Which share of Cl replaced by Br gives K2PdCl4 (P4/mmm) the desired lattice parameter a

We seek the share of Cl replaced by Br that brings the lattice parameter a of K2PdCl4 (P4/mmm) to 7.255 Å. The tolerance is 0.020 Å. Calculations use PBEsol in VASP. Calculations are available only at 0, 25, 75 and 100 %.

At 100 %, the result is 7.342 Å. The search began at an end of the available settings. That result exceeds the target. The next candidate is 25 %, on the only side left. It yields 7.072 Å. A linear estimate from the last two runs gives about 76 %. We run at 75 %, the closest setting, and obtain 7.250 Å. This is within the tolerance of the target, so the search stops.